We screen 8 crystals of space group I4mm that contain tin for a Debye temperature of 196.6 K, within 5.0 K, calculating one candidate after another with PET-OMat-S in UPET 0.3.1.

For all candidates, the mean atomic mass is known beforehand:

| candidate | mean atomic mass (u) |
|---|---|
| NiCu2AuSn2 | 103.4 |
| BaCuSn3 | 111.4 |
| InSnBi | 147.5 |
| Cs2SnICl5 | 76.5 |
| HfTiSnN3 | 64.5 |
| Cu2AgAuSn2 | 111.6 |
| SrPtSn3 | 127.8 |
| LaRhSn3 | 119.6 |

Earlier results for crystals of space group I4mm that contain tin show that those with a higher mean atomic mass mostly have a lower Debye temperature, which guides the choice. First, NiCu2AuSn2 is calculated: 237.0 K. Since the value exceeds the target, Cu2AgAuSn2 follows, with a higher mean atomic mass (111.6 u) and a result of 203.5 K. Too high, so we move to a higher mean atomic mass: SrPtSn3, with 127.8 u, gives 165.7 K. Too low, so we move to a lower mean atomic mass: LaRhSn3, with 119.6 u, gives 187.5 K. No untried candidate has a mean atomic mass between 111.6 u and 119.6 u, the interval that the results and the search rule give for a target of 196.6 K. The search therefore stops here. The nearest value was 203.5 K, for Cu2AgAuSn2.